## Adjusting the biaxial strain in the (0001) plane to set the Young's modulus of GaBSbAs (R3m)

Calculations with PBEsol in Quantum ESPRESSO were made to find at which biaxial strain in the (0001) plane the Young's modulus of GaBSbAs (R3m) would come to 129.92 GPa, with a tolerance of 0.60 GPa. Only the settings 0, +0.8, +1.6 and +2.4 % were open to calculation.

A first run was made at 0 %. It gave 141.73 GPa. The first run used the extreme setting at one end of the available range, and its value was already too high. Only settings on one side of it could therefore bring the value down, and the next run used +1.6 %, which gave 134.22 GPa. A straight line through the two most recent runs met the target at roughly +2.52 %. Since +2.4 % was the nearest available setting, it was taken next. It gave 130.29 GPa. The result was therefore close enough to the target of 129.92 GPa, and no further runs were made.

The runs described above are listed in the table below in the order in which they were carried out.

| strain (%) | Young's modulus (GPa) |
|---|---|
| 0 | 141.73 |
| 1.6 | 134.22 |
| 2.4 | 130.29 |